We seek the biaxial strain in the (0001) plane at which Ga2PN (P3m1) has a density of 4.75 g/cm³, within 0.02 g/cm³. The calculations use PBE in VASP. The search is limited to the settings -4.5, -3, -1.5 and 0 %.

The first run is at -3 %. It gives 4.97 g/cm³. The value so far is too high. We know that stretching a crystal usually lowers its density. The next setting is therefore 0 %. It gives 4.74 g/cm³. This matches the target of 4.75 g/cm³ within the tolerance. The search ends after two runs. Between the runs, the value would be exactly 4.75 g/cm³ near -0.13 %.